### Finding the strain along [001] under uniaxial stress at which CuAgAu2Sn2 (Immm) reaches a target mean nearest-neighbour distance

This search varies the strain along [001] under uniaxial stress for CuAgAu2Sn2 (Immm) until its mean nearest-neighbour distance comes within 0.0009 Å of 2.7780 Å. Each run uses PBE in VASP 6.6.1. Runs are possible only at -1.5, -0.75, 0, +0.75 and +1.5 %.

Starting at 0 %, the calculation returns 2.7741 Å.

With the value too low, the search turns to +0.75 %, because stretching a crystal usually moves its atoms apart. The run gives 2.7778 Å. This meets the target of 2.7780 Å within the tolerance, and the search stops.